The following runs, performed with r2SCAN+SOC in the unnamed code, seek the biaxial strain in the (10-10) plane that brings the mean nearest-neighbour distance of CoPtO2 (R-3m) to 1.9035 Å, with a tolerance of 0.0020 Å. Calculations are available only at the following settings: -1.5, 0, +1.5 and +3 %.

The initial setting is +3 %, and the corresponding result is 1.9398 Å.

So far the result is too high. It is known that stretching a crystal usually moves its atoms apart. The search therefore moves to 0 %, which yields 1.9211 Å.

The straight line defined by the last two runs meets the target at approximately −2.8 %. The next run is therefore made at −1.5 %, the nearest available setting, giving 1.9030 Å.

This lies within the tolerance around the target of 1.9035 Å, and the search ends after three runs.